## In search of the right biaxial strain in the (001) plane: the band gap of Ga4As3P (Amm2)

The aim here is to find the biaxial strain in the (001) plane at which Ga4As3P (Amm2) attains a band gap of 0.3 eV, to within 0.1 eV. The answer comes from calculations with PBEsol+SOC, run in GPAW. Relaxation of the crystal structures preceded these calculations and was carried out with r2SCAN. Within this study, a crystal can be computed at -3, -1.5, 0, +1.5 and +3 % only.

At 0 %, the starting point, the calculation returns 0.6 eV.

The value exceeds the target. Since one point alone gives no direction, a further run follows at −3 %, yielding 0.8 eV.

A straight line through the last two runs reaches the target at about +4.5 %. The nearest available setting is +3 %, which gives 0.2 eV.

That is close enough to the target of 0.3 eV, so the search stops after three runs.

All runs mentioned in the preceding account appear in the table below, listed in the order in which they were performed.

| strain (%) | band gap (eV) |
|---|---|
| 0 | 0.6 |
| −3 | 0.8 |
| 3 | 0.2 |